# Pressure as a handle on the lattice parameter a of CaSO4 (F-43m)

For CaSO4 (F-43m), the task is to tune the pressure until the lattice parameter a is 8.3340 Å to within 0.0090 Å. The calculations were done with SCAN in VASP. We can only run at 0, 1, 2 and 3 GPa, which means the closest match among those is the best we can report.

The first run, at 1 GPa, gives 8.4146 Å. The value so far is too high. Since pressure usually shortens the lattice parameters, the next setting to try is 2 GPa, which gave 8.3642 Å. From the last two runs, a linear estimate gives about 2.6 GPa. The next run is at 3 GPa, the closest setting available, and it gives 8.3174 Å. The target of 8.3340 Å falls between the results for 2 GPa and 3 GPa, two neighbouring settings, yet neither one is close enough. 3 GPa comes nearest at 8.3174 Å. Interpolating linearly between them puts the target at roughly 2.6 GPa.